This search covers 11 crystals of space group P3m1 that contain bismuth. It seeks a longitudinal speed of sound of 3.11 km/s (tolerance 0.05 km/s) and calculates it with PET-OMAD-S in UPET 0.3.1 for one candidate at a time. The mean nearest-neighbour distance of each candidate, known from earlier calculations:

| candidate | mean nearest-neighbour distance (Å) |
|---|---|
| Ca2Mg4Bi3Sb | 2.9656 |
| Bi8Se3S | 2.9868 |
| Ga3BiSbP | 2.5189 |
| Al2GaBiAs2 | 2.5027 |
| AlGa5Bi6 | 2.7388 |
| Al2InBiAs2 | 2.5589 |
| InCuAu2Bi | 2.7381 |
| AlGaBiAs | 2.5567 |
| Ca2Mg4Bi3P | 2.8564 |
| Cu3Au3Sn5Bi | 2.6770 |
| Ga3In2AuBi6 | 2.7697 |

Among crystals of space group P3m1 that contain bismuth, a larger mean nearest-neighbour distance has mostly gone with a lower longitudinal speed of sound in earlier results, and the choice follows this.

1. Cu3Au3Sn5Bi is run first and yields 3.36 km/s.
2. Too high. Next comes Ga3In2AuBi6, with a larger mean nearest-neighbour distance of 2.7697 Å, giving 2.60 km/s.
3. Joining the last two results by a straight line points to a mean nearest-neighbour distance of about 2.7075 Å. Among the rest, InCuAu2Bi, at 2.7381 Å, is closest. Its result is 2.84 km/s.

No match found. The expected mean nearest-neighbour distance runs from 2.6770 Å to 2.7381 Å, based on the results so far and the search rule. No untried candidate lies in this interval. The nearest result was that of Cu3Au3Sn5Bi, at 3.36 km/s.